Strain along [110] under uniaxial stress as a means of setting the density of MnFeAs (P4/nmm)

We determine the strain along [110] under uniaxial stress at which the density of MnFeAs (P4/nmm) reaches 7.59 g/cm³ to within 0.02 g/cm³, using PET-OMat-S calculations performed with UPET. The available runs are restricted to settings of -1.5, 0, +1.5 and +3 %.

An initial calculation at 0 % yields 7.54 g/cm³. The value obtained so far is too low. Since stretching a crystal usually lowers its density, the next run used -1.5 %, which gave 7.62 g/cm³. The target of 7.59 g/cm³ lies between the results for -1.5 % and 0 %, which are neighbouring settings, but neither result falls within the tolerance. The closer of the two is -1.5 %, at 7.62 g/cm³. Linear interpolation between them reaches the target at approximately -0.9 %.